**Search over share of Cl replaced by Br for a target effective electron mass in LiCl (rock salt)**

Using PBE in CP2K, the share of Cl replaced by Br is varied until the effective electron mass of LiCl (rock salt) lies within 0.01 mₑ of 0.34 mₑ. Only the settings 0, 25, 50, 75 and 100 % were available for the runs.

The search begins at 50 %, with a result of 0.40 mₑ. This is too high, and one run does not show which way to go, so a second run is made at 100 %. It gives 0.34 mₑ. This is within the tolerance, and the search ends after two runs.